Sought: the share of N replaced by As at which GaIn3N4 (Pm) has a lattice parameter b of 3.449 Å, within 0.040 Å. Calculated with PET-MAD-S 1.6 in UPET 0.3.1. The available settings are limited to 0, 25, 50, 87.5 and 100 %.

The first run, at 100 %, gives 4.221 Å. The result of the first run, made at an end of the range, is too high. Only settings on one side are left, and 50 % comes next, giving 3.790 Å. The last two runs, joined by a straight line, put the target at about 10 %. The run at 0 %, nearest available, gives 3.442 Å. This meets the target within the tolerance. The search ends after three runs.